I used MACE-MPA-0 in MACE to find which of 12 crystals that contain oxygen reaches a mean nearest-neighbour distance of 1.807 Å. The tolerance was 0.030 Å, and each run covered one candidate.

The mean atomic mass is already known for each candidate. Here it is:

```
candidate           mean atomic mass (u)
YHO2 (Pmn2_1)                      30.48
NbGe3O8 (P-4m2)                    36.57
NbBiH2O6 (R-3)                     39.99
Sc4HfSi2GeO14 (Cm)                 32.32
Ca2MgZn2O5 (R3m)                   31.52
Mg2ZnCd3O6 (Cm)                    45.60
Zr2HfTiO8 (P-1)                    44.73
Sr2ZnTeO6 (Fm-3m)                  46.42
HfSn3O6 (P4/mmm)                   63.06
BaLaTiFeO6 (F-43m)                 47.59
Zn4Se3O (Cm)                       64.30
KLaZrRuO6 (F-43m)                  46.63
```

I went by a trend seen in earlier results for crystals that contain oxygen. Those with a higher mean atomic mass mostly have a larger mean nearest-neighbour distance. I started with HfSn3O6, which gives 2.219 Å. Too high, so I picked Mg2ZnCd3O6, whose mean atomic mass is lower at 45.60 u. Its result is 2.052 Å. That is too high. So the next candidate has a lower mean atomic mass: NbGe3O8, at 36.57 u. It gives 1.887 Å. The last two results, on a straight line, reach the target at a mean atomic mass near 32.19 u. Among the candidates left, Sc4HfSi2GeO14 is nearest with 32.32 u. It comes out at 1.797 Å. This is the one. The search among the crystals stops here.